# Finding the strain along [100] under uniaxial stress that gives Ge3C (P-4m2) the wanted uniaxial stress

Problem: at which strain along [100] under uniaxial stress does the uniaxial stress of Ge3C (P-4m2) reach -1.114 GPa, to within 0.200 GPa? We answer this with PBE calculations in GPAW. Keep in mind that calculations are available only at -2, -1, +1 and +2 %, so the answer has to be one of these settings.

Starting at -2 %, we find -2.255 GPa. So far the result is too low. Recall that more stretching needs more tensile stress. Following that, we try +1 % next and obtain 1.226 GPa. Drawing a straight line through the last two results, we expect the target at about -1.0 %. The nearest setting we can use is -1 %, and it gives -1.151 GPa. The target is met within the tolerance, and the search is complete.